Calculations with PBEsol in VASP 6.6.1 were run on one candidate at a time to find which of 10 crystals of space group P4/nmm had an elastic constant C33 of 44 GPa, within 10 GPa.

Earlier calculations had already given volume per atom for every candidate. These values are listed below.

| candidate | volume per atom (Å³) |
|---|---|
| NaAlSi | 20.53 |
| CsMgSb | 35.45 |
| MoSiGe | 14.07 |
| WO3 | 13.93 |
| AgBiTeO | 20.54 |
| SrZnNF | 14.01 |
| TiVGe | 14.64 |
| RbCdSb | 33.15 |
| LiAlSi | 17.45 |
| NaSrP | 32.09 |

The choice was guided by earlier results for crystals of space group P4/nmm: in most of them, a larger volume per atom came with a lower elastic constant C33.

1. The search began with AgBiTeO, whose elastic constant C33 came out as 97 GPa.
2. The result was above the target, so the next candidate had a larger volume per atom. This was NaSrP (32.09 Å³), which gave 45 GPa.

This crystal was within the tolerance of the target, and the search ended after two runs.